### The density of crystals of space group P6/mmm and how to select by it

We want to find, among 11 crystals of space group P6/mmm, a crystal with a density of 6.06 g/cm³, allowing 0.30 g/cm³ either way. The density is calculated one candidate after another with r2SCAN in VASP 6.6.1.

We begin with the mean atomic mass, already known for each candidate and collected in the table.

| candidate | mean atomic mass (u) |
|---|---|
| GaGe2 | 71.66 |
| Ta2W | 181.91 |
| YSi2 | 48.36 |
| K | 39.10 |
| Ni2Si | 48.49 |
| Cr | 52.00 |
| Sr3ZnB2 | 58.31 |
| NaHg2 | 141.39 |
| ZrCo3B2 | 48.27 |
| As2Se | 76.27 |
| Te | 127.60 |

To guide the choice, we use what earlier results for crystals of space group P6/mmm show, namely that a higher mean atomic mass usually comes with a higher density.

We start with YSi2, for which the calculation gives 4.20 g/cm³. That falls short, so we pick a candidate with a higher mean atomic mass, namely GaGe2 (71.66 u), which yields 5.50 g/cm³. From a linear estimate through the last two results, the target should lie at a mean atomic mass near 81.70 u. Of the candidates still open, As2Se at 76.27 u is nearest. It gives 6.23 g/cm³. This is the crystal we were looking for, and it took three runs to find it.